### A search of crystals of three elements for a given bulk modulus

Among 12 crystals of three elements, which has a bulk modulus of 318.9 GPa, within 8.0 GPa? We calculate the bulk modulus for one candidate after another with PET-MAD-S 1.6 in UPET 0.3.1. From earlier calculations, the candidates have the following volume per atom:

| candidate | structure | volume per atom (Å³) |
|---|---|---|
| Al4RhRu3 | Im-3m | 13.250 |
| SiGe6Sn5 | P31m | 27.529 |
| Al4AsP3 | Pmm2 | 21.094 |
| Mg10AlTl | C2 | 22.095 |
| Ta2CS | P6_3/mmc | 13.659 |
| AlRe2B2 | Cmmm | 10.507 |
| CuAgSn | R-3m | 19.251 |
| ZrHf5C6 | C2/m | 12.607 |
| YNi2Si2 | I4/mmm | 14.781 |
| HfTa3C4 | Pmmm | 11.386 |
| CsW2N6 | Fd-3m | 17.701 |
| Si4SnC3 | P3m1 | 13.830 |

In earlier results for crystals of three elements, crystals with a larger volume per atom mostly have a lower bulk modulus. This rule, which applies to crystals of three elements, directs the search. We begin with Al4RhRu3 and obtain 200.1 GPa. The result is below target, so a smaller volume per atom is called for. AlRe2B2 has 10.507 Å³ and comes out at 317.7 GPa. Since this agrees with the target 318.9 GPa, the crystal sought has been found.